We looked for the pressure at which the mean nearest-neighbour distance of AlNi (CsCl type) comes to 2.3991 Å, allowing a tolerance of 0.0030 Å. Each run used EAM in LAMMPS 22 Jul 2025. Bear in mind that we can only look at 0, 3, 6, 9 and 12 GPa, since those are the settings for which runs can be done here.

At 0 GPa, the starting point, the result is 2.4526 Å.

The value so far is too high. Since pressure usually brings the atoms closer together, the next setting to try is 6 GPa, which gives 2.4245 Å.

From the last two runs, a linear estimate places the target at about 11.4 GPa. At 12 GPa, the closest available setting, the result is 2.4006 Å.

That meets the target within the tolerance, which ends the search after three runs.